## Selection of a crystal with a given longitudinal speed of sound from crystals that contain titanium

Objective: identify which of 13 crystals that contain titanium has a longitudinal speed of sound of 5.652 km/s, within 0.100 km/s. The longitudinal speed of sound is calculated for one candidate at a time with MACE-MPA-0 in MACE. The following table gives the mean atomic mass of every candidate, which is available in advance.

```
candidate         structure  mean atomic mass (u)
TiTaMo2                P4mm                105.18
TiSi2Ge4SnO16          Pmm2                 32.05
Ti4VN5                 R-3m                 31.24
TiNbO4               Pmn2_1                 34.13
TiAl3            Cu3Au type                 32.20
TiCoBi         half-Heusler                105.26
TiMo3N2                Imm2                 60.62
HfTiCN                 P3m1                 63.09
Ti2NbN3                C2/m                 38.44
Ba2ZrTiO6             Fm-3m                 50.97
Hf2TiTaO8                P2                 59.48
Ti3NbC4               Pm-3m                 35.57
BaTiO3                  R3m                 46.64
```

In earlier results for crystals that contain titanium, crystals with a higher mean atomic mass mostly had a lower longitudinal speed of sound, and this is used to direct the search.

The search begins with TiSi2Ge4SnO16, which gives 8.432 km/s. Above target. Selecting a higher mean atomic mass: HfTiCN, mean atomic mass 63.09 u, result 6.577 km/s. Since the value exceeds the target, the search moves to a higher mean atomic mass. TiTaMo2, at 105.18 u, gives 5.299 km/s. The search ends here without a candidate. According to the rule that guided it and the values computed so far, the wanted crystal would have a mean atomic mass from 63.09 u to 105.18 u, and none of the candidates not yet computed lies in that interval. Of the crystals computed, TiTaMo2 came closest, at 5.299 km/s.